This entry searches 9 crystals of space group Ccce for a mean nearest-neighbour distance of 2.771 Å within 0.010 Å, calculating one candidate at a time by LDA in VASP 6.6.1.

For every candidate I already have the mean atomic mass, as the following table shows.

```
candidate  mean atomic mass (u)
Cd4Pt                     128.9
PtSn4                     134.0
PtSb4                     136.4
PtSi4                      61.5
AuSn4                     134.4
PtPb4                     204.8
InSn4                     117.9
Al4Pt                      60.6
PdSn4                     116.3
```

For crystals of space group Ccce, earlier results show that a larger mean nearest-neighbour distance mostly comes with a higher mean atomic mass. This guides my choice among the candidates.

For InSn4, the first candidate, the result is 2.955 Å. Too high. I therefore pick Al4Pt, whose mean atomic mass is lower at 60.6 u, and obtain 2.516 Å. The value falls short of the target. Next comes PdSn4, with a higher mean atomic mass of 116.3 u, and it gives 2.764 Å. This crystal fits 2.771 Å, and it ends the search after three runs.